This section determines, by calculation with HSE06@PBE in GPAW 26.7.0, the biaxial strain in the (001) plane that gives GaP (zinc blende) a minimum direct gap of 2.275 eV to within 0.010 eV. All calculations use structures relaxed beforehand with PBE. At settings other than -1, -0.5, 0, +0.5 and +1 %, no runs could be done.

The search begins at 0 %, where the result is 2.450 eV. As the value is too high and its dependence on the setting is not yet known, a second calculation is performed at -1 %. It yields 2.521 eV. The direction of the previous step is reversed, and the calculation at +0.5 % gives 2.360 eV. By a linear estimate based on the last two runs, the target lies at about +1.29 %. The next run is therefore at +1 %, with the result 2.271 eV. Since this value satisfies the tolerance, the search terminates after four runs.

Each of the runs discussed above appears in the table below, in order of execution.

```
strain (%)  minimum direct gap (eV)
0                             2.450
-1                            2.521
0.5                           2.360
1                             2.271
```